Finding the pressure at which BP (wurtzite) reaches a set maximum zone-centre phonon frequency without LO shift

This search varies the pressure for BP (wurtzite). The target maximum zone-centre phonon frequency without LO shift is 825 cm⁻¹, within 1 cm⁻¹. Each run is a calculation with vdW-DF-cx in SIESTA. The choice of setting is limited to 0, 1.5, 3 and 6 GPa.

First run at 0 GPa. Result: 814 cm⁻¹.

The first run used a setting at one end of the range. Its value was too low. Only settings on one side remain. The next run uses 3 GPa. It gives 825 cm⁻¹. This is close enough. The search stops.